### Finding a crystal with a target volume per atom among crystals that contain zinc

We have 11 crystals that contain zinc and want one with a volume per atom of 13.21 Å³, give or take 0.60 Å³. Each candidate gets its own r2SCAN calculation in GPAW 26.7.0. The following table gives the known mean atomic mass of each candidate.

| candidate | mean atomic mass (u) |
|---|---|
| Zn3CdTe2SeS (P3m1) | 84.35 |
| ZnSnTeSe (Pm) | 97.67 |
| ZnCdTe2 (R-3m) | 108.25 |
| Zn2CdHgS4 (Cm) | 71.50 |
| TiZnRh2 (Heusler) | 79.77 |
| MgZnSn4O10 (Amm2) | 45.28 |
| ZnHF (half-Heusler) | 28.46 |
| ZnCu2Ge (Heusler) | 66.28 |
| ZnHgSeS (R3m) | 94.25 |
| ZnFe5 (Cmmm) | 57.43 |
| ZnHg2S3 (P3m1) | 93.79 |

In earlier results for crystals that contain zinc, candidates whose mean atomic mass is higher mostly have a volume per atom that is larger. This guides which one the search tries.

We begin with ZnHgSeS, which gives 24.20 Å³. To bring the value down, we try ZnCu2Ge, with a mean atomic mass of 66.28 u, which is lower. It returns 13.43 Å³. This is the crystal the search is after, found after two runs.